Which thickness of a hydrogen-capped film with (10-10) faces gives SiGe (wurtzite) a band gap of 0.78 eV? The tolerance is 0.02 eV. Runs with PBE in CP2K 2026.2 settle this. Only the settings 6.8, 10.1, 13.5 and 16.9 Å are available for runs.

The first run, at 6.8 Å, gives 1.11 eV.
The first setting tried was the outermost one available. The value it produced was too high. Only one direction is left open. The next run uses 13.5 Å and returns 0.77 eV.
The tolerance is met. The search is complete after two runs.